The question was which share of S replaced by Se gave NaBiS2 (I4_1/amd) a lattice parameter c of 11.64 Å, within 0.02 Å. It was answered with calculations using LDA in VASP. Only the settings 0, 25, 50, 75 and 100 % were available for the runs.

At 75 %, the first run gave 11.78 Å.
The value was above the target. Since one run gave no direction, a second run followed at 100 %, giving 11.89 Å.
The last two runs, joined by a straight line, pointed to about 43 %. At 50 %, the closest available setting, the result was 11.65 Å.
The result lay close enough to the target of 11.64 Å, so the search stopped here.